### Elastic constant C11 across crystals that contain vanadium: search for a target value

Sought here is a crystal among 10 crystals that contain vanadium with an elastic constant C11 of 270 GPa, within 10 GPa. Values come from PET-OMat-S in UPET, one candidate at a time. Earlier calculations give the volume per atom of each candidate:

```json
[
  {"candidate": "HfVO4", "structure": "P-42_1m", "volume per atom (Å³)": 11.488},
  {"candidate": "VMn5Co4", "structure": "P4/mmm", "volume per atom (Å³)": 11.758},
  {"candidate": "Sc3V3N8", "structure": "P-6", "volume per atom (Å³)": 14.749},
  {"candidate": "HfV2CN2", "structure": "I4/mmm", "volume per atom (Å³)": 10.177},
  {"candidate": "VMo3N4", "structure": "P-3m1", "volume per atom (Å³)": 9.763},
  {"candidate": "Ta3VWC5", "structure": "R3m", "volume per atom (Å³)": 10.672},
  {"candidate": "Ta2VC3", "structure": "I4/mmm", "volume per atom (Å³)": 10.645},
  {"candidate": "ZrV4N5", "structure": "R-3m", "volume per atom (Å³)": 9.427},
  {"candidate": "TaVP2", "structure": "P4/mmm", "volume per atom (Å³)": 15.563},
  {"candidate": "HfV5N6", "structure": "P-6m2", "volume per atom (Å³)": 9.099}
]
```

Among crystals that contain vanadium, earlier results show that a larger volume per atom mostly goes with a lower elastic constant C11, and the choice follows this.

Starting with HfV2CN2 gives 431 GPa.

Since the result exceeds the target, VMn5Co4 follows, with a larger volume per atom of 11.758 Å³, and yields 254 GPa.

Drawing a straight line through the last two points suggests a volume per atom of roughly 11.615 Å³, so HfVO4 (11.488 Å³) is next. It gives 285 GPa.

Search closed without a match. Based on the results so far and the rule guiding the search, the wanted crystal should have a volume per atom between 11.488 Å³ and 11.758 Å³, but no untried candidate falls in that range. The closest result was that of HfVO4, at 285 GPa.